# Biaxial strain in its plane required for a specified ionisation energy in WTe2 (single layer)

At which biaxial strain in its plane does the ionisation energy of WTe2 (single layer) come to 4.662 eV, within 0.005 eV? Calculations with PBE in GPAW answer this. Calculations can be carried out for -0.8, 0, +0.8 and +1.6 % only, and at no other setting.

The search starts at 0 %, which gives 4.697 eV. This is above the target. One run does not show which direction to go, so a second run is made at −0.8 %. It gives 4.665 eV. The target of 4.662 eV is met at −0.8 %, with 4.665 eV.